We searched for the strain along [010] under uniaxial stress that brings the uniaxial stress of TaCoRhRu (Pmmm) to -2.8 GPa within 0.6 GPa, using PET-OMat-S in UPET 0.3.1. The possible settings are -3, -1.5, +1.5 and +3 %, and no others.

First result: -6.3 GPa, at -3 %.

With the value too low and given that more stretching needs more tensile stress, the search continues at -1.5 %: -3.2 GPa.

The target, -2.8 GPa, is met within tolerance, and the search ends.